### Finding the share of P replaced by As that gives InP (zinc blende) a wanted band gap

I ask at which share of P replaced by As the band gap of InP (zinc blende) reaches 0.84 eV, within 0.04 eV, and answer it with revPBE calculations in GPAW. The structures used here had been relaxed beforehand with PBEsol, not with the method of the calculations themselves. For this question I am restricted to runs at 0, 25, 50 and 100 %.

At 50 % the result is 0.29 eV. The value is below the target. A single run does not tell me the direction, so I try 100 % next and get 0.00 eV. Since the last step led away from the target, the next run is at 25 %, on the other side. It gives 0.55 eV. The change was in the right direction but too small, so I take 0 % next and obtain 0.82 eV. This result lies close enough to 0.84 eV, and the search ends after four runs.